Question: which of 9 point defects in crystals that contain barium reaches a change in volume per atom of -3.115 %, within 0.300 %? Candidates are taken one by one and calculated with r2SCAN in the unnamed plane-wave code.

Here are the distances to the site's neighbours of all candidates, taken from earlier calculations.

```
candidate  crystal structure                      defect  mean distance to neighbours (Å)
BaMoO4                I4_1/a  Na-doped, cell of 24 atoms                           2.7052
Ba2NbGaO6             P4/mmm   N-doped, cell of 40 atoms                           2.0092
Ba2TiRuO6             P4/mmm  Cs-doped, cell of 30 atoms                           2.8964
Ba2CuO3                 Immm                     6.67% N                           1.8879
BaPtSi3                 I4mm  Pd-doped, cell of 25 atoms                           2.5227
BaB6                   Pm-3m                    4.17% Cl                           2.4531
BaWO4                 I4_1/a  Ca-doped, cell of 24 atoms                           2.6014
BaSn3S4                   Pm  In-doped, cell of 32 atoms                           2.6136
BaTiO3                  Amm2  Gd-doped, cell of 40 atoms                           2.2359
```

In previous results for point defects in crystals that contain barium, the change in volume per atom is mostly smaller when the distance to the site's neighbours is larger. That trend guides which candidate to try.

The search begins with N-doped Ba2NbGaO6, whose change in volume per atom is 0.396 %. Above the target. Next is Gd-doped BaTiO3, with a distance to the site's neighbours of 2.2359 Å, which is larger. The calculation gives 4.793 %. Against expectation, the result for Gd-doped BaTiO3 is further off. So more than the distance to the site's neighbours matters, and we keep searching. Since the value lies above the target, we take Na-doped BaMoO4, whose distance to the site's neighbours is larger at 2.7052 Å. Its result is -3.119 %. So this crystal meets the target -3.115 %, and no further candidates need to be checked.